Our task is to find the share of Mg replaced by Al that brings the density of Mg (hcp) to 2.717 g/cm³, within 0.050 g/cm³. Each trial is a calculation with PBE, run in the unnamed plane-wave code. The choice is restricted. Runs are possible at 0, 37.5, 50, 87.5 and 100 %, and not at values in between.

We start at 87.5 %. The result is 2.562 g/cm³.

That is too low. One run does not show which way to go, so a second run follows at 37.5 %. It gives 2.087 g/cm³.

We moved in the wrong direction. So the next run goes to the other side, to 100 %, which gives 2.693 g/cm³.

We are now within the tolerance, and the search is complete.